The aim is to identify, among 10 crystals of space group I4/mmm, one with a maximum atomic spin moment of 4.68 μB within 0.10 μB. The candidates are calculated one after the other with PBE+U in VASP 6.6.1.

From earlier calculations, the volume per atom is known for each of the candidates. The table below gives these values.

```
candidate    volume per atom (Å³)
Ba5Cr2BiO10                  16.3
Sr5Co2RuO10                  14.0
Ca5Cr2BiO10                  13.2
Ba3Fe2O6                     16.0
Rb2NaVF6                     16.1
Sr5Cr2BiO10                  14.5
CsRb2Mn2F7                   18.0
Ba2ZrVO6                     13.9
GdAl8Au4Si                   18.7
BaLa2Ni2O7                   13.2
```

The choice is guided by a trend seen in earlier results for crystals of space group I4/mmm: among them, a larger volume per atom mostly goes with a larger maximum atomic spin moment. The search begins with Sr5Co2RuO10, and its maximum atomic spin moment is found to be 2.33 μB. To raise the result, a crystal with a larger volume per atom is required, and Ba5Cr2BiO10, with 16.3 Å³, is selected. It gives 2.61 μB. Since the value falls short of the target, a candidate with a larger volume per atom is chosen, namely GdAl8Au4Si (18.7 Å³). The calculation yields 6.92 μB. If the last two results are joined by a straight line, the target corresponds to a volume per atom of about 17.5 Å³. Among the remaining crystals, CsRb2Mn2F7, at 18.0 Å³, lies nearest. It yields 4.66 μB. This crystal is therefore the one that was sought, and the search ends.